**Screening crystals that contain silver for a target shear modulus**

We search 11 crystals that contain silver for one with a shear modulus of 10 GPa. A deviation of up to 1 GPa is accepted. Each candidate is calculated in turn with MACE-MPA-0 in MACE 0.3.16.

Earlier calculations give the volume per atom of each candidate. The table lists them.

```json
[
  {"candidate": "Al9AgIrRu (P4mm)", "volume per atom (Å³)": 14.92},
  {"candidate": "Ti2AgPd (Pmm2)", "volume per atom (Å³)": 16.31},
  {"candidate": "Ag2AuSn (Pmm2)", "volume per atom (Å³)": 19.52},
  {"candidate": "InAg5BiO6 (P312)", "volume per atom (Å³)": 15.44},
  {"candidate": "ZnAg (CsCl type)", "volume per atom (Å³)": 16.09},
  {"candidate": "Al3InAg2 (Fmm2)", "volume per atom (Å³)": 19.20},
  {"candidate": "Al5NiCu2Ag2 (Cm)", "volume per atom (Å³)": 15.19},
  {"candidate": "Mn2NiAg (P4/mmm)", "volume per atom (Å³)": 14.57},
  {"candidate": "NaAgGeS3 (P2_1)", "volume per atom (Å³)": 24.62},
  {"candidate": "AgSiBO4 (I-4)", "volume per atom (Å³)": 11.62},
  {"candidate": "NiCuAgSn (F-43m)", "volume per atom (Å³)": 15.40}
]
```

Earlier results for crystals that contain silver help here. In them, volume per atom and shear modulus mostly move in opposite directions. The choice of candidate follows from this.

The search begins with Ag2AuSn, which gives 15 GPa. The result is too high. The search moves to a larger volume per atom. The next candidate is NaAgGeS3, at 24.62 Å³. It yields 10 GPa. The value for NaAgGeS3 is 10 GPa. This meets the target of 10 GPa.